You vary the strain along [1-100] under uniaxial stress for HfNbCN (R3m) until its density comes to 10.575 g/cm³ within 0.020 g/cm³. The calculations run in CP2K with PBE. For this task, you pick your runs from -3, -1.5, 0, +1.5 and +3 % and from nothing else.

The search begins at -3 %, which gives 10.814 g/cm³. The current value is too high. From physics we know that stretching a crystal usually lowers its density, so -1.5 % is the sensible next choice. It yields 10.734 g/cm³. The last two runs, joined by a straight line, suggest about +1.5 %. The closest available choice is +1.5 %, and it yields 10.572 g/cm³. That meets the target within the tolerance. The search ends here, after three runs.